Calculations with GFN1-xTB in tblite 0.8.0 were used to establish at which biaxial strain in its plane the maximum zone-centre phonon frequency without LO shift of BN (single layer) comes to 1127.81 cm⁻¹, with a tolerance of 6.00 cm⁻¹. Of all conceivable settings, runs are possible only at 0, +0.75, +1.5 and +2.25 %.

The first setting tested was +0.75 %, giving 1209.55 cm⁻¹. The value exceeds the target, and with a single point the direction of change is unknown. A second calculation at 0 % gave 1253.82 cm⁻¹.

A straight line through the last two runs reaches the target at about +2.13 %. The nearest available setting, +2.25 %, gave 1124.75 cm⁻¹. This lies within the tolerance, and the search was completed.